## The band gap of crystals that contain sulfur and a search for a chosen value

Among 12 crystals that contain sulfur, I searched for the one whose band gap is 1.0 eV, with a tolerance of 0.1 eV. I calculated the band gap for each candidate in turn using G0W0@PBE in VASP. The crystal structures used here had already been relaxed with PBE.

The table below lists the mean atomic mass of each candidate, which was already known.

| candidate | structure | mean atomic mass (u) |
|---|---|---|
| MgCdTeS | P3m1 | 74.09 |
| Sc2SO2 | I4/mmm | 30.79 |
| Ga2CS | R3m | 45.88 |
| In3SbS4 | I-43m | 74.31 |
| ZnS | wurtzite | 48.72 |
| MgS2 | R-3m | 29.48 |
| KBiS2 | R-3m | 78.05 |
| Ga2HgS4 | P-42m | 66.90 |
| LiAlS2 | R3m | 24.51 |
| Ag3SI | R3 | 96.51 |
| Tl3AsS3 | R3m | 112.03 |
| InCo3SnS2 | R-3m | 67.78 |

My choice was guided by a trend in earlier results for crystals that contain sulfur: those with a higher mean atomic mass mostly have a smaller band gap.

The search started with Sc2SO2, whose band gap turned out to be 3.3 eV.

This was too high, so I chose a crystal with a higher mean atomic mass next: Ag3SI, whose mean atomic mass is 96.51 u. It gave 1.0 eV.

That meets the target of 1.0 eV within the tolerance, so this is the crystal I wanted, found after two runs.